## Pressure as a means of setting the density of Ge2Sb2Te5 (P-3m1)

This section determines the pressure at which Ge2Sb2Te5 (P-3m1) attains a density of 7.0 g/cm³, within 0.1 g/cm³, using rev-vdW-DF2 calculations carried out in VASP 6.6.1. Calculations are available at 0, 2, 4, 6 and 8 GPa and at no other settings.

At 0 GPa, the starting point, the result is 6.3 g/cm³. It is known that pressure raises the density. Given a value that is too low, the search turns to 4 GPa, where the result is 6.8 g/cm³. The linear estimate from the last two runs is about 5.6 GPa, and the nearest available setting, 6 GPa, yields 7.0 g/cm³. The target of 7.0 g/cm³ is thereby met within the tolerance, after three runs in all.